Which biaxial strain in the (001) plane gives In8As5P3 (Pm) the volume per atom we want?

For In8As5P3 (Pm), which biaxial strain in the (001) plane gives a volume per atom of 27.281 Å³, within 0.060 Å³? I find out by running GFN1-xTB calculations in tblite 0.8.0. For this exercise, runs are possible at -2, -1, 0, +1 and +2 % only.

At 0 %, the first result is 27.454 Å³.

The value so far is too high. Since stretching a crystal usually gives it more volume, I know which side to search on, and I try -2 % next. It gives 26.853 Å³.

The linear estimate from the last two runs is about -0.6 %. I use -1 %, the nearest available setting, which gives 27.160 Å³.

The search ends without a match. The target of 27.281 Å³ lies between the results for -1 % and 0 %, which are neighbours, yet both miss the tolerance. I report -1 % as the closest, with 27.160 Å³. Interpolating linearly between the two gives about -0.6 %.

Here are all of these runs in one table, in the order I carried them out.

| strain (%) | volume per atom (Å³) |
|---|---|
| 0 | 27.454 |
| -2 | 26.853 |
| -1 | 27.160 |